The question here is at which biaxial strain in its plane the film height of MoSeS (single layer) reaches 3.388 Å, within 0.005 Å. I answered it with PBEsol calculations in VASP 6.6.1. The calculations can only be done at 0, +1.2, +2.4 and +4.8 %.

At 0 %, the first run gives 3.429 Å.

A value above the target at the end of the range leaves only one direction open. The run with +1.2 % comes next and gives 3.402 Å.

The last step was in the right direction. More of the same change is needed. The run at +2.4 % gives 3.377 Å.

The target of 3.388 Å cannot be met with the available settings. It lies between the results of the neighbours +1.2 % and +2.4 %. Both results are outside the tolerance. The nearest is +2.4 %, at 3.377 Å. The target would be reached at about +1.9 % on a straight line between them.